Finding the biaxial strain in the (001) plane that gives MnFe2CoB2 (Cm) the wanted maximum atomic spin moment

The goal is to find the biaxial strain in the (001) plane at which the maximum atomic spin moment for MnFe2CoB2 (Cm) comes to 1.913 μB, within 0.010 μB. I ran PBE calculations in VASP 6.6.1 at several settings. The calculations can only be done at -1.6, -0.8, 0, +0.8 and +1.6 %. Any answer has to come from that set.

The first setting tried is +0.8 %, which gives 1.959 μB.

That's too high, and from one run there's no telling which way to go, so the second run is at 0 %. It gives 1.908 μB.

That sits within the tolerance of the target, so no further runs are needed. Total: two runs.